### Determination of the share of Al replaced by Sc that yields a prescribed Debye temperature in AlN (zinc blende)

At which share of Al replaced by Sc does the Debye temperature of AlN (zinc blende) come to 529.7 K, within 20.0 K? This is determined below with PET-OMat-S in UPET 0.3.1. The settings considered here are restricted to 0, 25, 50, 75 and 100 %.

The search is begun at 50 %, where 624.4 K is found.

This value is too high, and a single run does not show in which direction to proceed, so a second run is made at 100 %. It gives 523.3 K. The result is therefore sufficiently close to the target of 529.7 K, and no further runs were needed.